Biaxial strain in the (10-10) plane as a route to a target volume per atom in Ru3Mo2 (R-3m)

At which biaxial strain in the (10-10) plane does the volume per atom of Ru3Mo2 (R-3m) reach 14.903 Å³, within 0.030 Å³? Calculations with PBE in VASP answer this. The search is limited to the settings -2, -1, 0, +1 and +2 %, since runs are possible there and nowhere else.

Starting at +2 %, the calculation gives 14.963 Å³. The current result is too high, and stretching a crystal usually gives it more volume. The search therefore continues with +1 %, which gives 14.811 Å³. Among the available settings, none hits the target. The results for +1 % and +2 % bracket 14.903 Å³, and these two settings are neighbours. The better of them is +2 %, with 14.963 Å³. By linear interpolation, the target would be reached at roughly +1.6 %.